Tuning the transverse strain of AlIn5As6 (Cm) by strain along [100] under uniaxial stress

The target is a transverse strain of 0.73 % for AlIn5As6 (Cm), with a tolerance of 0.08 %. We vary the strain along [100] under uniaxial stress and compute each setting with PBE in the unnamed code. We restrict the calculations to the settings -3, -1.5, +1.5 and +3 %, since the setup admits no others.

Starting at −1.5 %, we find 0.39 %. The current value is too low. Since a crystal that is stretched in one direction usually shrinks across it, the search moves to −3 %, which gives 0.77 %. With this result inside the tolerance around the target of 0.73 %, the search concludes after two runs. We interpolate between the runs and find 0.73 % at about −2.84 %.